### Matching a target ionisation energy within a set of films that contain arsenic

Our target is an ionisation energy of 5.37 eV, within 0.02 eV, among 13 films that contain arsenic. Candidates are calculated one at a time with PBE in VASP.

The following table collects the band gap for each candidate, as obtained in earlier calculations.

```
candidate,crystal structure,film,band gap (eV)
Al2GaAs2P(100),I-4m2,6.0 Å,0.311
AlGa3AsP3(010),Cm,3.9 Å,1.909
In5As2P3(100),I-4m2,8.6 Å,0.961
In5AsP4(11-20),R3m,4.2 Å,1.770
Al3Ga2SbAs4(11-20),R3m,8.2 Å,0.976
TiTl2As2S6(10-10),P-3,11.4 Å,1.022
In3Sb2As(100),Imm2,4.6 Å,1.154
AlGa3SbAs3(11-20),P3m1,10.3 Å,0.944
In4SbAs3(11-20),P3m1,6.7 Å,0.898
In5SbAs2P2(100),Imm2,8.7 Å,0.927
Ga4SbAsP2(11-20),–,"8 Å, As at the surface",1.241
Al4InAs2P3(010),Cm,8.0 Å,1.335
B2SbAs(11-20),R3m,3.6 Å,1.061
```

Earlier results for films that contain arsenic show that those with a larger band gap mostly have a higher ionisation energy, and we use this to guide the choice among them.

1. The first candidate is In3Sb2As(100), with an ionisation energy of 4.90 eV.
2. To bring the result up, we pick a crystal with a larger band gap, namely AlGa3AsP3(010) (1.909 eV), and obtain 5.61 eV.
3. A linear estimate from the two latest results points to a band gap around 1.654 eV, and In5AsP4(11-20) (1.770 eV) is the nearest candidate still left. It gives 5.34 eV.

In short, the search comes up empty. Judging by the results so far and the rule we followed, the wanted crystal should have a band gap between 1.770 eV and 1.909 eV, but the candidates not yet computed all lie outside this range. The closest value we obtained was 5.34 eV, for In5AsP4(11-20).